The aim here is to find the biaxial strain in the (110) plane at which the density of ZnS (zinc blende) reaches 4.31 g/cm³, to within 0.01 g/cm³. This was done with calculations using PBEsol in VASP 6.6.1. It should be said that runs could only be carried out at -2, -1, 0, +1 and +2 %, and no intermediate settings were considered.

Starting at 0 % gives a value of 4.21 g/cm³. It is known that stretching a crystal usually lowers its density. As the result up to this point was too low, this pointed towards −1 %, which gave 4.26 g/cm³. The last two runs, joined by a straight line, point to about −2.0 %. At −2 %, the closest setting to that, the value is 4.31 g/cm³. As this falls within the tolerance, no further runs were needed.